### Which of the crystals of space group P2 has the wanted formation energy?

The task is to find which of 12 crystals of space group P2 has a formation energy of -1.73 eV/atom, within 0.09 eV/atom. The formation energy is calculated one candidate at a time with PBE in CP2K. From earlier calculations, the mean nearest-neighbour distance of each candidate is already known:

| candidate | mean nearest-neighbour distance (Å) |
|---|---|
| SnSiO4 | 1.73 |
| Ti2Al5Ni | 2.70 |
| Zr3HfO8 | 2.05 |
| AlCuMo2S8 | 2.34 |
| ZrHfMoSi6 | 2.59 |
| GeSn3O8 | 2.00 |
| TaAl2BiO8 | 1.92 |
| Ti2Al5Pt | 2.75 |
| HfTiTaNbN4 | 2.17 |
| GeSn | 2.84 |
| HfSiGeTe6 | 2.61 |
| SiGeSnPbO8 | 1.91 |

The choice is guided by earlier results for crystals of space group P2: in those, a larger mean nearest-neighbour distance mostly came with a higher formation energy.

Starting with AlCuMo2S8, the calculated formation energy is -0.45 eV/atom. That is too high, so the next candidate should have a smaller mean nearest-neighbour distance: SiGeSnPbO8, with a mean nearest-neighbour distance of 1.91 Å. It gives -1.43 eV/atom. Drawing a straight line through the last two points, the target should lie near a mean nearest-neighbour distance of 1.78 Å. The closest remaining candidate is SnSiO4 at 1.73 Å, which gives -1.90 eV/atom. So the search ends here with no hit. It is worth seeing how that conclusion is reached. The results and the guiding rule together say the wanted crystal should have a mean nearest-neighbour distance between 1.73 Å and 1.91 Å, and when I checked the candidates we had not run yet, none of them fell between those values. The closest result was SnSiO4's, at -1.90 eV/atom.